Substitution energy of molybdenum-doped crystals that contain carbon: selection of a candidate

Among 13 molybdenum-doped crystals that contain carbon, one with a substitution energy of 0.71 eV within 0.05 eV is sought. Each candidate is calculated separately using PET-OMAD-S in UPET. Values of the distance to the site's neighbours from earlier calculations are available for the candidates and are summarised below.

```
candidate  crystal structure                                                                defect  mean distance to neighbours (Å)
Ta2C               CdI2 type                                            Mo-doped, cell of 27 atoms                             2.15
Ta5NbC6                 P2/m                                            Mo-doped, cell of 24 atoms                             2.23
TaNb3C3                  R3m  Mo-doped, +1.5% biaxial strain in the (0001) plane, cell of 28 atoms                             2.13
Zr2NbC2N               P-3m1                                            Mo-doped, cell of 24 atoms                             2.25
Ta3NbC4                 Cmmm                                            Mo-doped, cell of 32 atoms                             2.22
TiWCS                  P-6m2                                            Mo-doped, cell of 32 atoms                             2.13
Ta2Nb4C3                  Cm                                            Mo-doped, cell of 27 atoms                             2.15
Nb2PC               P6_3/mmc                                            Mo-doped, cell of 32 atoms                             2.18
HfNbC2                  R-3m                                            Mo-doped, cell of 28 atoms                             2.24
ZrTa4C5                 R-3m                                            Mo-doped, cell of 40 atoms                             2.26
ZrTaC2                P4/mmm   Mo-doped, −1.6% biaxial strain in the (001) plane, cell of 32 atoms                             2.29
Hf2TiC3                 Cmmm                                            Mo-doped, cell of 24 atoms                             2.25
Ti4CN                   Cmmm                                            Mo-doped, cell of 24 atoms                             2.09
```

Among molybdenum-doped crystals that contain carbon, a larger distance to the site's neighbours has mostly gone together with a higher substitution energy in earlier results, and the choice was made accordingly.

For the first candidate, Mo-doped Nb2PC, the result is 1.14 eV.

Too high a value calls for a smaller distance to the site's neighbours. The next candidate, Mo-doped Ta2C with 2.15 Å, gives 0.68 eV.

With this result the search is complete: this crystal is the one required.